**Search among crystals that contain gallium for a specified volume per atom**

This memo reports a search among 11 crystals that contain gallium for one with a volume per atom of 10.1 Å³, to within 0.5 Å³. Candidates are calculated one after another with PBE+U using VASP 6.6.1.

The mean atomic mass of every candidate is already known and is listed below.

| candidate | mean atomic mass (u) |
|---|---|
| Pr2GdGa12 (Immm) | 85.0 |
| Ga3CoO6 (R3) | 36.4 |
| Ga2InCo3O9 (Cmcm) | 38.3 |
| EuGaRh2 (P6_3/mmc) | 106.9 |
| MgGaCoO4 (Imma) | 31.0 |
| Eu3Ho5Ga3Fe (P6_3mc) | 128.8 |
| NbMnGaO5 (C2/c) | 37.2 |
| SrMnGa4O8 (Imm2) | 39.2 |
| TaMnGaO5 (C2/c) | 48.2 |
| MnGaFeO4 (Imma) | 34.9 |
| Eu2GaNi2 (Pbam) | 98.2 |

Within crystals that contain gallium, the mean atomic mass and the volume per atom have tended to rise together: those with a higher mean atomic mass mostly have a larger volume per atom. This informs the choice. The first candidate is Ga2InCo3O9, and its volume per atom comes out as 10.9 Å³. With the result too high, the search moves to MnGaFeO4, whose mean atomic mass is 34.9 u, a lower value. It yields 11.4 Å³. Contrary to the trend, MnGaFeO4 moves the result away from the target. The search proceeds with mean atomic mass as a rough guide only. With the result too high, the search moves to MgGaCoO4, whose mean atomic mass is 31.0 u, a lower value. It yields 10.2 Å³. Target of 10.1 Å³ met. This crystal is the one the search was after.